**Picking one of the crystals that contain tungsten by its maximum zone-centre phonon frequency without LO shift**

The task is to find which of 9 crystals that contain tungsten has a maximum zone-centre phonon frequency without LO shift of 431 cm⁻¹, within 8 cm⁻¹. The maximum zone-centre phonon frequency without LO shift is calculated one candidate at a time with MACE-MPA-0 in MACE. Previous calculations provide the volume per atom of all candidates, as follows:

```
candidate,volume per atom (Å³)
WMo2Si6 (C222),13.438
W4C3 (R-3m),11.157
WGeO5 (Amm2),13.111
ZrWSi2 (Pmc2_1),15.801
TiNb2WC4 (P3m1),12.723
TaNbWC3 (P3m1),11.040
AlWMoC (P3m1),13.138
W2MoN3 (P-6m2),9.880
TaVWC3 (Imm2),10.276
```

The choice is guided by earlier results for crystals that contain tungsten: in those, a larger volume per atom mostly came with a lower maximum zone-centre phonon frequency without LO shift.

1. For the first run I took AlWMoC, and the result is 478 cm⁻¹.
2. Too high, so the next choice is a crystal whose volume per atom is larger. That is WMo2Si6, at 13.438 Å³, and it comes out at 427 cm⁻¹.

With 427 cm⁻¹, WMo2Si6 is close enough to 431 cm⁻¹. That makes two runs altogether.